## Selecting among crystals of space group R3m by minimum direct gap

Among 12 crystals of space group R3m, one with a minimum direct gap of 4.8 eV is wanted, to within 0.2 eV. The minimum direct gap is obtained for each candidate in turn with optB86b-vdW, using VASP 6.6.1.

For each candidate, the volume per atom is already known from previous calculations and is tabulated below.

```
candidate  volume per atom (Å³)
InS                        26.5
NaCNO                      13.9
MoTeS                      21.0
MgScGaO4                   11.4
La4Te3S3                   33.0
BN                          8.8
KNbO3                      13.3
InTe                       35.9
GaInN2                     13.6
WTeS                       21.2
Al2CS                      15.5
InBiTeSe2                  29.3
```

For crystals of space group R3m, previous results indicate that the volume per atom and the minimum direct gap tend to move in opposite directions, a larger volume per atom mostly accompanying a smaller minimum direct gap. The next candidate is chosen with this in mind.

For InBiTeSe2, the first candidate, the minimum direct gap comes out at 0.5 eV. The result is below the target, which points to a crystal with a smaller volume per atom. BN, whose volume per atom is 8.8 Å³, gives 4.7 eV. The search therefore ends here, after two runs, with this crystal as the answer.